### Searching crystals of two elements for a target transverse speed of sound

The target is a transverse speed of sound of 3.577 km/s, within 0.090 km/s. There are 11 crystals of two elements to choose from. Candidates are calculated one by one, using PET-OMat-S in UPET.

No calculation is needed for the mean atomic mass. It is known for every candidate, as listed.

| candidate | structure | mean atomic mass (u) |
|---|---|---|
| Y3Ag4 | R-3 | 99.7 |
| Mn8N | Fm-3m | 50.4 |
| HgTe | P3_221 | 164.1 |
| Ta3Si5 | Pmmm | 85.4 |
| HgTe | rock salt | 164.1 |
| Ni5Ir3 | Cmm2 | 108.8 |
| HfS2 | Pca2_1 | 80.9 |
| VMn | CsCl type | 52.9 |
| GeSn | NiAs type | 95.7 |
| SiGe | Pmma | 50.4 |
| NbAs | I4_1md | 83.9 |

Earlier results cover crystals of two elements. In them, the transverse speed of sound is mostly lower where the mean atomic mass is higher. This helps decide which candidate to try.

The first calculation is for GeSn. It gives a transverse speed of sound of 1.339 km/s. The result is below the target. A crystal with a lower mean atomic mass is needed. Mn8N has a mean atomic mass of 50.4 u, and it gives 3.573 km/s. This crystal meets the target of 3.577 km/s. The search is complete.